**Setting the volume per atom of GaAlP2 (P3m1) through the pressure**

I looked for the pressure at which the volume per atom of GaAlP2 (P3m1) reaches 20.72 Å³, within 0.03 Å³, by calculating it with PET-OMat-S in UPET. Only 0, 0.5, 1 and 2 GPa can be used as settings.

I started at 0 GPa, which gives 20.89 Å³. The value so far is too high. Since pressure lowers the volume per atom, I moved to 0.5 GPa, which gave 20.77 Å³. The last step went in the right direction but not far enough, so I continued to 1 GPa. It gives 20.64 Å³. I could not find a setting within the tolerance. The target of 20.72 Å³ falls between the results for the adjacent settings 0.5 GPa and 1 GPa. The nearest result is that of 0.5 GPa, 20.77 Å³. Linear interpolation between the two gives an estimate of about 0.69 GPa for the target.